We sought, among 12 point defects in crystals that contain copper, a crystal with a change in volume per atom of -1.3 % to within 0.1 %. Candidates were calculated one after another with PET-MAD-S 1.6+D3(BJ) using UPET 0.3.1.

As a starting point, the table below lists the distance to the site's neighbours of each candidate as obtained in earlier calculations.

```
candidate   crystal structure                      defect  mean distance to neighbours (Å)
GaCuTe2                 I-42d  Ge-doped, cell of 32 atoms                           2.6850
CuAuO                    Cmme  Zn-doped, cell of 24 atoms                           1.8700
LiCu3I4                 P-43m  Se-doped, cell of 32 atoms                           2.3364
Cu3PSe4                 I-42m  As-doped, cell of 32 atoms                           2.4160
GaInCu2Se4                I-4  Sn-doped, cell of 32 atoms                           2.6059
Cu2HgGeS4               I-42m  Ga-doped, cell of 32 atoms                           2.3528
CdCu2GeS4              Pmn2_1  Ag-doped, cell of 32 atoms                           2.5193
InCuGeS4                  I-4  Si-doped, cell of 35 atoms                           2.1633
CuInS2                  I-42d  As-doped, cell of 32 atoms                           2.4421
In3CuP2Te2              P-4m2  Si-doped, cell of 32 atoms                           2.5343
InCuTe2                 I-42d  Zn-doped, cell of 32 atoms                           2.6462
GaCuSe2                 I-42d  Cd-doped, cell of 40 atoms                           2.6117
```

Among point defects in crystals that contain copper, a larger distance to the site's neighbours has mostly been found together with a larger change in volume per atom in earlier results, and the selection of candidates was guided accordingly.

The search started with Sn-doped GaInCu2Se4, whose change in volume per atom comes out as 1.8 %. As the result exceeds the target, we turned to a crystal with a smaller distance to the site's neighbours, namely Si-doped InCuGeS4 (2.1633 Å), which yields -2.7 %. Fitting a straight line to the last two points, the target corresponds to a distance to the site's neighbours near 2.3010 Å. Se-doped LiCu3I4, at 2.3364 Å, is the nearest candidate left and yields -1.5 %. A straight line through the two most recent results meets the target at a distance to the site's neighbours near 2.3652 Å. The nearest remaining candidate, Ga-doped Cu2HgGeS4 with 2.3528 Å, gives -1.3 %. This crystal thus satisfies the target of -1.3 % within the tolerance and is the one sought.